I ask which of 8 sheets that contain hydrogen has an electron affinity of 2.04 eV, within 0.06 eV, and calculate the electron affinity one candidate at a time with r2SCAN+D3(BJ) in GPAW.

The table gives the band gap of every candidate, as obtained in earlier calculations.

\begin{tabular}{lrr}
\hline
candidate & form & band gap (eV) \\
\hline
ZnCdH4O4 & single layer & 2.87 \\
CaH2O2 & 2 layers & 4.51 \\
AlHO2 & 3 layers & 5.26 \\
ScHO2 & 2 layers & 4.96 \\
MgCdH4O4 & 2 layers & 3.14 \\
SnH4N2F2 & single layer & 4.33 \\
SiH & 5 layers & 2.28 \\
CdH2O2 & 3 layers & 2.48 \\
\hline
\end{tabular}

I guide the selection by a trend seen in earlier results for sheets that contain hydrogen: a larger band gap mostly comes with a smaller electron affinity. I start with ZnCdH4O4, whose electron affinity comes out as 1.46 eV. The result falls short of the target. I therefore choose SiH, whose band gap is smaller at 2.28 eV, and obtain 3.00 eV. A straight line through the last two results puts the target at a band gap of about 2.65 eV. Of the remaining candidates, CdH2O2 (2.48 eV) comes closest and gives 2.04 eV. The value agrees with 2.04 eV within the tolerance, so this crystal is the answer to the search.